The goal was to identify which of 10 crystals of space group Pmmm has a volume per atom of 14.38 Å³ to within 0.20 Å³. For this purpose, the volume per atom was calculated with SevenNet-l3i5 in SevenNet 0.13.0, one candidate after another. The mean atomic mass of each candidate is already known and is listed in the following table.

| candidate | mean atomic mass (u) |
|---|---|
| TiNbV2O8 | 30.9 |
| Fe2CoCu | 58.5 |
| FePt3 | 160.3 |
| Y4AlInN6 | 48.5 |
| SiGe2SnO8 | 35.0 |
| HfSiSn2O8 | 47.7 |
| FePd3 | 93.8 |
| BaMgHfTiO6 | 48.4 |
| Si3GeO8 | 23.7 |
| BaSrCoNiO5 | 47.0 |

Since earlier results for crystals of space group Pmmm show that a larger volume per atom is mostly found where the mean atomic mass is higher, the search was directed accordingly.

The search started with HfSiSn2O8, whose volume per atom comes out as 11.60 Å³. As the value lies below the target, the search continued with FePd3, which has a higher mean atomic mass of 93.8 u and gives 14.33 Å³. The crystal thus meets the target of 14.38 Å³ within the tolerance and is the one the search was aimed at.